Target: a transverse speed of sound of 2.0 km/s, within 0.1 km/s. The candidates are 12 crystals that contain lithium. Their transverse speed of sound is calculated one by one with LDA in the unnamed plane-wave code. For each candidate, the mean nearest-neighbour distance is known from previous calculations. The table collects these values.

| candidate | structure | mean nearest-neighbour distance (Å) |
|---|---|---|
| LiCrO2 | C2/m | 1.9707 |
| Li3PSe4 | I-42m | 2.3155 |
| NaLiTaNbO6 | R3 | 1.9582 |
| LiAg7 | Fm-3m | 2.8128 |
| Li8TiO6 | P6_3cm | 1.8689 |
| Na2Li2TaNb3O12 | R3 | 1.9509 |
| Li8GeO6 | P6_3cm | 1.8520 |
| Na2Li2Ta3NbO12 | R3 | 1.9629 |
| LiPd7 | Fm-3m | 2.6930 |
| Li3PSe3S | Cm | 2.2312 |
| Li3PSeS3 | Cm | 2.1856 |
| Li3PSe2S2 | Fmm2 | 2.2188 |

Earlier results for crystals that contain lithium show a trend. Those with a larger mean nearest-neighbour distance mostly have a lower transverse speed of sound. This guides the choice. The rule applies only to crystals that contain lithium.

The first candidate is Li3PSeS3. Its transverse speed of sound comes out at 2.2 km/s. The result is too high. Next comes Li3PSe3S, with a larger mean nearest-neighbour distance of 2.2312 Å. Its value is 1.8 km/s. This lies below the target. The search moves to a smaller mean nearest-neighbour distance. The candidate is Li3PSe2S2 (2.2188 Å), and it gives 2.0 km/s. It matches the target of 2.0 km/s. The search stops after three runs.